**Selecting among crystals that contain cadmium by their transverse speeds of sound**

Among 14 crystals that contain cadmium, I look for a transverse speed of sound of 2.186 km/s within 0.040 km/s. Each candidate is calculated in turn with PET-MAD-S 1.6 in UPET.

I start from the volume per atom values of the candidates, known from earlier calculations and collected in the following table.

| candidate | volume per atom (Å³) |
|---|---|
| MgCdHg2S4 (Pmm2) | 25.05 |
| Mg3CdTe3S (Pmm2) | 30.88 |
| Cd2Cu4Si2TeSe7 (Cm) | 23.51 |
| ZnCd2N2 (I4/mmm) | 14.40 |
| Cd2HgSeS2 (Imm2) | 26.75 |
| CdS (zinc blende) | 25.37 |
| ZrCdAu6Se6 (R3) | 25.37 |
| BeCdSeS (Pmm2) | 20.77 |
| Cd4TeS3 (P3m1) | 27.54 |
| Rb2CdI3Cl (Immm) | 40.97 |
| MgZn2Cd3S6 (P3m1) | 22.93 |
| ZnCdHg2SeS3 (Pmm2) | 24.90 |
| Be2Cd2Te3Se (R3m) | 27.04 |
| Cd2Hg5S7 (R3m) | 25.93 |

Since earlier results for crystals that contain cadmium mostly pair a larger volume per atom with a lower transverse speed of sound, I use the volume per atom to pick which candidate to try.

I begin with CdS and find a transverse speed of sound of 1.747 km/s. With the result below the target, I move to BeCdSeS, whose volume per atom of 20.77 Å³ is smaller. The calculation gives 2.568 km/s. From a linear estimate based on the last two results, I expect the target near a volume per atom of 22.91 Å³. The nearest remaining candidate is MgZn2Cd3S6, at 22.93 Å³, which yields 2.214 km/s. I therefore take this crystal as the one I was looking for, since its result meets the target within the tolerance. In total I made three runs.